### Finding the share of Se replaced by S at which Sb2Se3 (Pnma) reaches a target formation energy

The question is at which share of Se replaced by S the formation energy of Sb2Se3 (Pnma) reaches -0.2804 eV/atom, within 0.0060 eV/atom. This can be answered with calculations using PBE+D3(BJ) in VASP. Only the following settings can be run: 0, 16.7, 50, 75 and 100 %.

The first calculation is at 75 % and yields -0.3535 eV/atom. Since the result is too low and a single run cannot tell the direction, I checked 16.7 % as well. The result there is -0.2831 eV/atom. This result is close enough to -0.2804 eV/atom, and the search ends after two runs.